Finding the biaxial strain in the (11-20) plane that gives ThRu3Si2 (P6/mmm) a chosen mean nearest-neighbour distance

Calculations with r2SCAN in the unnamed code seek the biaxial strain in the (11-20) plane at which the mean nearest-neighbour distance of ThRu3Si2 (P6/mmm) equals 2.578 Å, within 0.001 Å. Runs can be made at 0, +1, +2 and +3 % only.

A first calculation at 0 % yields 2.554 Å. The last result was too low. In general, stretching a crystal usually moves its atoms apart. This led to +1 % as the next setting, with a result of 2.562 Å.

A linear estimate from the last two runs puts the target near +3.0 %. The closest setting is +3 %, which gives 2.578 Å. This is within the tolerance, and the search ended.